Finding the strain along [001] under uniaxial stress that gives Si3GeSn2 (Cm) a wanted mean nearest-neighbour distance

Question: at what strain along [001] under uniaxial stress is the mean nearest-neighbour distance of Si3GeSn2 (Cm) equal to 2.4530 Å, within 0.0006 Å? Method: PBEsol calculations with VASP 6.6.1. The choice is limited to -2.25, -1.5, -0.75 and 0 %, the only settings at which runs can be made.

At 0 %, the first result is 2.4565 Å. Because stretching a crystal usually moves its atoms apart, a value that is too high points to −0.75 %. That run gives 2.4528 Å. That meets the target: −0.75 % gives 2.4528 Å, after two runs. For exactly 2.4530 Å, interpolation between the runs gives about −0.709 %.